# Control of the in-plane stress of ZrHfPb2O6 (Pmm2) by biaxial strain in the (001) plane

Using MACE with MACE-MPA-0, we search for the biaxial strain in the (001) plane that brings the in-plane stress of ZrHfPb2O6 (Pmm2) to −1.8 GPa within 0.4 GPa. The accessible settings are restricted to -2, -1, +1 and +2 %.

A first calculation at +1 % yields 2.2 GPa. With the value too high, the next step follows from physics: more stretching needs more tensile stress. Hence −1 %, giving −2.0 GPa. This satisfies the tolerance, and the search is complete after two runs.